Target: volume per atom of SnSbCl (P3m1) equal to 26.97 Å³, tolerance 0.20 Å³. Variable: pressure. Method: LDA. Program: CP2K. Runs are available only at the following settings: 0, 2, 4 and 6 GPa.

First run: setting 0 GPa, result 28.33 Å³. The current result is too high. It is known that pressure lowers the volume per atom. Accordingly, 2 GPa is chosen next. Result: 27.00 Å³. The tolerance is met. No further runs are made.